Finding the biaxial strain in the (100) plane that gives Mn2HgSn (Pmmm) the volume per atom we want

At what biaxial strain in the (100) plane does the volume per atom of Mn2HgSn (Pmmm) reach 18.25 Å³, to within 0.05 Å³? In this example we answer that question with MACE-MPA-0 calculations in MACE. We are limited to a fixed set of settings here, namely 0, +1.5, +3 and +4.5 %, so no other values can be chosen.

We begin at +4.5 %, which gives 19.19 Å³. So far the value is too high. Since stretching a crystal usually gives it more volume, the next setting to try is +1.5 %, which gives 18.52 Å³.

The last two runs define a straight line, which crosses the target near +0.3 %. The closest setting on offer is 0 %. It gives 18.28 Å³. That falls within the tolerance, and the search is complete.